The goal is a crystal with an effective hole mass of 0.380 mₑ. A deviation of up to 0.020 mₑ is accepted. There are 12 crystals of space group P31m to choose from. We calculate them one by one with PBEsol in VASP.

The table below gives the minimum direct gap of every candidate. These values come from earlier calculations.

```
candidate       minimum direct gap (eV)
Al5InAs6                            1.5
Al5InN6                             3.0
Pb3SeS2                             1.1
Al3GaB2N6                           3.9
Zn6Te5Se                            1.1
Mg3Zn2CdTe6                         1.3
AlGa5N6                             2.3
Al3GaB2As6                          0.5
MgZn5O6                             1.1
ZnBe3Cd2Te3Se3                      1.3
Al2In3BN6                           0.8
MgCd5S6                             1.4
```

The choice follows a trend seen in earlier results for crystals of space group P31m. Those with a larger minimum direct gap mostly have a larger effective hole mass.

For MgZn5O6, the first candidate, the effective hole mass is 0.577 mₑ. The result is too high. We turn to a smaller minimum direct gap and choose Al3GaB2As6 (0.5 eV). It yields 0.228 mₑ. A linear estimate from the last two results points to a minimum direct gap near 0.8 eV. The closest remaining candidate is Al2In3BN6 (0.8 eV). Its result is 0.381 mₑ. This is the crystal that was looked for. The search took three runs.